The question here is which biaxial strain in the (001) plane gives TiW2 (Cmmm) a volume per atom of 15.94 Å³, within 0.02 Å³. We calculate the volume per atom with PBE, using VASP. Our runs are limited to the settings -1.5, -0.75, 0, +0.75 and +1.5 %.

The first run, at 0 %, gives 16.11 Å³. So far the result is too high. We know that stretching a crystal usually gives it more volume. This points to -1.5 %, which yields 15.89 Å³. Because one result at -1.5 % and one at 0 % enclose the target, we place the next run at -0.75 %, between them, which gives 16.00 Å³. The search ends here without a setting that works. Between -1.5 % and -0.75 % the result crosses 15.94 Å³, but both values fall outside the tolerance. Of the two, -1.5 % comes closest with 15.89 Å³. A straight line between them hits the target at roughly -1.16 %.